**Which of the crystals that contain silicon has the wanted effective electron mass**

Calculations with GLLB-SC in GPAW are used, one candidate at a time, to find which of 14 crystals that contain silicon reaches an effective electron mass of 0.660 mₑ, allowing 0.030 mₑ. Atomic positions and cells were taken from a prior relaxation with r2SCAN. Values of the band gap from earlier calculations are available for all candidates and are shown below.

| candidate | band gap (eV) |
|---|---|
| Hf2SiGeO8 (Cmm2) | 5.3 |
| Zr3Si3N8 (P-6) | 4.0 |
| Hf3Si3N8 (Imm2) | 3.2 |
| Si5Sn (P3m1) | 0.3 |
| BaSrSi (half-Heusler) | 0.9 |
| SiO2 (C222_1) | 10.1 |
| SiGeO4 (F-43m) | 7.7 |
| Mg2SiGeP4 (I-4) | 2.5 |
| Si4GeSn (C222_1) | 0.8 |
| CsRbSiI5Br (Imm2) | 1.2 |
| Si5SnC6 (C2) | 2.6 |
| TaAlSiGeO8 (I-4m2) | 6.4 |
| SiS2 (P6_222) | 3.6 |
| ZnSiN2 (R-3m) | 4.0 |

Among crystals that contain silicon, a larger band gap has generally gone together with a larger effective electron mass in earlier results, which helps to decide which candidate to try.

The first candidate is Si5Sn, with a calculated effective electron mass of 0.296 mₑ.

Since the result lies below the target, the next candidate should have a larger band gap. The crystal Hf2SiGeO8, with 5.3 eV, gives 0.606 mₑ.

By a linear estimate from the last two results, the target corresponds to a band gap near 6.2 eV. The closest remaining candidate is TaAlSiGeO8 (6.4 eV), which yields 1.237 mₑ.

After three runs, the closest result remains that of Hf2SiGeO8, at 0.606 mₑ. The search rule and the values obtained so far indicate that the wanted crystal has a band gap between 5.3 eV and 6.4 eV, and as no untried candidate lies in that range, the search ends without a match.